## Protocol: setting the density of TaNb7N8 (Fmm2) through the strain along [001] under uniaxial stress

Target: a density of 9.066 g/cm³ for TaNb7N8 (Fmm2), within 0.008 g/cm³, reached by adjusting the strain along [001] under uniaxial stress. Method: PET-MAD-S 1.6, in UPET. The possible settings for a run are limited to -3, -2, -1 and 0 %, so the answer has to be found among these values.

We begin at -3 %, which yields 9.124 g/cm³. So far the result is too high. It is known that stretching a crystal usually lowers its density. The search therefore continues with -1 %, and the calculation returns 9.009 g/cm³. A linear estimate from the last two points puts the target near -2.0 %, so the run is made at -2 %, the closest setting available, and gives 9.066 g/cm³. This value satisfies the tolerance, so the protocol stops at this point.